# The mean nearest-neighbour distance of V2NiS4 (C2/m) as a function of shear strain between [100] and [010], with a search for a target value

The question is which shear strain between [100] and [010] brings the mean nearest-neighbour distance of V2NiS4 (C2/m) to 2.322 Å within 0.001 Å. I calculate this with PET-OMat-S in UPET. Only the settings 0, +1.12, +2.25 and +3.38 % can be calculated here.

Starting at 0 %, I get 2.331 Å. At the extreme setting used first, the computed value is too high. The remaining settings lie on a single side, and +1.12 % is taken next. It gives 2.327 Å. The last two runs, joined by a straight line, point to about +2.5 %. I take +2.25 % as the nearest setting and obtain 2.322 Å. This falls within the tolerance, so I ended the search.